A target ionisation energy sought across films that contain potassium

Out of 11 films that contain potassium, the search looks for one with an ionisation energy of 5.507 eV ± 0.100 eV. Each candidate is calculated in turn with PBEsol in GPAW 26.7.0.

Earlier calculations give the following values of band gap for the candidates.

| candidate | crystal structure | film | band gap (eV) |
|---|---|---|---|
| KCl(110) | CsCl type | 7.9 Å | 4.26 |
| KY2AgO4(010) | C2/m | 6.8 Å | 2.64 |
| KC(100) | Immm | 11.7 Å | 2.98 |
| KAsF6(11-20) | R-3 | 3.7 Å | 5.60 |
| KNaLi2Te2(110) | Pmma | 4.6 Å | 2.14 |
| KSbO2(001) | C2/c | 6.9 Å | 1.88 |
| K4ZnAs2(11-20) | R-3m | 8.5 Å | 0.27 |
| K4ZnP2(11-20) | R-3m | 11.2 Å | 0.64 |
| CsKSe(110) | half-Heusler | 14.2 Å | 1.66 |
| K2MgCl4(100) | I4/mmm | 12.3 Å | 4.42 |
| K3Na2Cl5(010) | Immm | 6.1 Å | 4.98 |

Among films that contain potassium, a larger band gap has mostly gone with a higher ionisation energy in earlier results, and the search uses this as a guide.

Calculated first, CsKSe(110) has an ionisation energy of 3.373 eV. Since the result is below target, KC(100) is chosen for its larger band gap of 2.98 eV. It gives 3.851 eV. This result is too low. A crystal with a larger band gap is therefore next. This is K2MgCl4(100), with a band gap of 4.42 eV. It gives 6.213 eV. On a straight line through the last two points, the target corresponds to a band gap of approximately 3.99 eV. The nearest remaining crystal, KCl(110) (4.26 eV), gives 5.518 eV. With this result the target of 5.507 eV is met within the tolerance, and this crystal is therefore the answer.